Among 12 crystals of space group R3m, a crystal with a maximum zone-centre phonon frequency without LO shift of 382 cm⁻¹ is sought, within a tolerance of 9 cm⁻¹. Each candidate is calculated in turn, with PBEsol in VASP 6.6.1. The volume per atom of each candidate is known from earlier calculations and is listed below.

<table>
<tr><th>candidate</th><th>volume per atom (Å³)</th></tr>
<tr><td>Ga4AsP3</td><td>20.701</td></tr>
<tr><td>Zn3Hg2SeS4</td><td>22.202</td></tr>
<tr><td>NaAgIBr</td><td>27.169</td></tr>
<tr><td>MgPb3Te2Se2</td><td>28.880</td></tr>
<tr><td>Zn2TeSe</td><td>25.154</td></tr>
<tr><td>MgCd3Se2S2</td><td>25.923</td></tr>
<tr><td>WMoGe</td><td>15.610</td></tr>
<tr><td>Mg4CdSe2S3</td><td>24.382</td></tr>
<tr><td>CdSnPb2Se4</td><td>26.326</td></tr>
<tr><td>Ga4In3Sb7</td><td>31.192</td></tr>
<tr><td>Mg2SeS</td><td>24.275</td></tr>
<tr><td>Al3GaInSb5</td><td>30.204</td></tr>
</table>

In earlier work on crystals of space group R3m, crystals with a larger volume per atom have mostly shown a lower maximum zone-centre phonon frequency without LO shift. The next candidate is chosen with this in mind.

For Mg2SeS, the first candidate, the calculation gave 339 cm⁻¹. The result falls short of the target. The next candidate is therefore Zn3Hg2SeS4, whose volume per atom is smaller at 22.202 Å³. Its result was 333 cm⁻¹. For Zn3Hg2SeS4, the result moved in the wrong direction. This shows that the volume per atom is not all that matters. The search continues with the remaining candidates. As the value is too low, the search moved to a smaller volume per atom, choosing Ga4AsP3 (20.701 Å³). The calculation gave 374 cm⁻¹. The result matches the target of 382 cm⁻¹, so this is the crystal that was looked for. The search took three runs.